The volume per atom of LiBr (rock salt) as a function of the share of Br replaced by I

To find out at which share of Br replaced by I the volume per atom of LiBr (rock salt) equals 23.046 Å³ to within 0.300 Å³, a series of MACE-MPA-0 calculations was run in MACE. Only the settings 0, 25, 50, 75 and 100 % were available for the runs.

At 75 %, the first calculation gives 26.154 Å³. Since the value is too high and a single run cannot tell which direction to move in, a second run at 25 % was needed, and it gives 22.848 Å³. Since this result lies within the tolerance, the search was complete after two runs.